Search among films that contain yttrium for a set electron affinity

Which of these 11 films that contain yttrium has an electron affinity of 2.557 eV, within 0.060 eV? We calculate the electron affinity one candidate at a time, using PBE in SIESTA 5.4.2.

The candidates and their band gap, as found in earlier calculations, are as follows.

```
candidate	crystal structure	film	band gap (eV)
YSc5N6(100)	C2/m	9.7 Å	0.4
Y2Pt2BiSb(11-20)	R3m	4.7 Å	0.3
YNbO4(010)	C2/c	5.5 Å	4.0
Y2Se2S(11-20)	P-6m2	8.8 Å	0.7
Y2ScGaN4(11-20)	–	8 Å, Ga at the surface	1.3
YF3(10-10)	P-3m1	6.8 Å	7.2
LaLu2YO6(11-20)	–	8 Å, Y at the surface	2.8
Y2ScNbO7(010)	Cm	14.4 Å	3.7
YSc2In2N5(010)	Imm2	9.4 Å	1.3
YTaO4(001)	P2_1/c	3.8 Å	3.9
YScInN3(11-20)	P3m1	8.4 Å	0.8
```

Earlier results on films that contain yttrium are used here. In that group, the electron affinity is mostly smaller where the band gap is larger.

First candidate: LaLu2YO6(11-20). Its electron affinity is 1.327 eV. Too low, so we look for a smaller band gap. Y2Pt2BiSb(11-20) has 0.3 eV. It gives 2.961 eV. Linear estimate from the last two results: band gap near 0.9 eV. Closest remaining candidate: YScInN3(11-20), at 0.8 eV. Result: 2.515 eV. YScInN3(11-20) meets the target with 2.515 eV. The search took three runs.